Here the task is to find which biaxial strain in the (001) plane gives Hf2N (rutile) a volume per atom of 15.417 Å³, within 0.030 Å³, and PET-MAD-S 1.6 calculations in UPET do the work. Now, runs can be done at 0, +0.75, +1.5 and +2.25 %, but not at any other setting.

We start at 0 %, which gives 15.270 Å³.

What we have so far is too low. Physics helps here: stretching a crystal usually gives it more volume. Following that, the next setting is +1.5 %, and it gives 15.608 Å³.

The linear estimate from the last two runs is about +0.65 %. We take +0.75 %, as close as we can get, which gives 15.437 Å³.

That is within the tolerance of the target, so the search stops here.